### Search for a target work function among films with (001) faces

Among 11 films with (001) faces, a crystal with a work function of 5.12 eV, within 0.07 eV, is sought. Candidates are calculated one after another with PBEsol, using GPAW.

Earlier calculations provide the mean nearest-neighbour distance for every candidate. These values are given in the following table.

| candidate | crystal structure | film | mean nearest-neighbour distance (Å) |
|---|---|---|---|
| CoSi(001) | P2_13 | 8.8 Å | 2.2946 |
| WMo(001) | Imma | 8.9 Å | 2.6526 |
| VW2Si6(001) | Immm | 9.5 Å | 2.5369 |
| BaPb(001) | Cmcm | 12.0 Å | 3.3444 |
| ZnCu2(001) | Cmcm | 9.2 Å | 2.5190 |
| Re2Te3S(001) | – | 13 Å, S at the surface | 2.5033 |
| Ga4Ni3(001) | C2/m | 4.6 Å | 2.3807 |
| Co2MoB4(001) | Immm | 18.5 Å | 1.9253 |
| Nb2MoSi6(001) | C222 | 19.6 Å | 2.5459 |
| MoGe2(001) | I4/mmm | 4.1 Å | 2.6131 |
| SrCaBi4(001) | – | 9 Å, Sr at the surface | 3.1345 |

The choice of the next candidate is guided by earlier results for films with (001) faces, in which a larger mean nearest-neighbour distance is mostly accompanied by a smaller work function.

The first calculation concerns Ga4Ni3(001). Its work function comes out at 4.53 eV. This is below the target, so a crystal with a smaller mean nearest-neighbour distance is taken next. The choice is Co2MoB4(001), whose mean nearest-neighbour distance is 1.9253 Å, and it gives 5.12 eV. With this result inside the tolerance, the search identifies this crystal as the one sought.